### The biaxial strain in the (0001) plane at which TaMo3Se3S5 (P3m1) reaches the wanted volume per atom

Our aim was to tune the biaxial strain in the (0001) plane until the volume per atom of TaMo3Se3S5 (P3m1) came within 0.1 Å³ of 19.8 Å³. All runs were done in VASP with rev-vdW-DF2. The calculations could be done at 0, +1, +2 and +3 % only.

We started at 0 % and got 19.2 Å³.

Since stretching a crystal usually gives it more volume and our value was too low, it made sense to try +2 % next. That run gave 19.8 Å³. That lies within the tolerance of the target, so no more runs are needed.